This search determines the biaxial strain in the (001) plane that brings the mean nearest-neighbour distance of Al2GeSe (I-42d) to 2.435 Å, within 0.001 Å. Calculations use LDA and are performed in CP2K. Runs are available only at the following settings: 0, +1, +2 and +3 %.

The first run is made at +1 % and gives 2.442 Å. The current result is too high. It is known that stretching a crystal usually moves its atoms apart. Accordingly, 0 % is chosen next. Result: 2.435 Å. The search is terminated: the tolerance is satisfied after two runs.